**Search among crystals that contain arsenic for a target minimum direct gap**

Among 10 crystals that contain arsenic, one with a minimum direct gap of 1.36 eV (tolerance 0.10 eV) is sought. Each candidate is calculated in turn at the BLYP level in SIESTA. The crystal structures had been relaxed with PBE before these calculations.

Known values of the mean atomic mass for all candidates are given in the following table.

| candidate | structure | mean atomic mass (u) |
|---|---|---|
| As2Te3 | C2/m | 106.53 |
| Al2Ga3AsP4 | R3m | 46.20 |
| Ga5InAsP5 | P3m1 | 57.77 |
| LaAsO3 | P2_1/m | 52.37 |
| Rb3As5O9 | P31m | 45.59 |
| K3As5O9 | P31m | 37.41 |
| Cs3As5O9 | P31m | 53.96 |
| Tl3As5O9 | P31m | 66.57 |
| Al4GaAs4P | R3m | 50.83 |
| Ga2InAsP2 | Imm2 | 65.19 |

For crystals that contain arsenic, earlier results indicate that a higher mean atomic mass mostly goes with a smaller minimum direct gap. The next candidate is chosen on this basis.

The search starts with Ga5InAsP5, which gives 0.74 eV.

Below target. Next is Al2Ga3AsP4, with a lower mean atomic mass (46.20 u). Result: 1.39 eV.

The result matches the target, which identifies this crystal as the one sought and ends the search.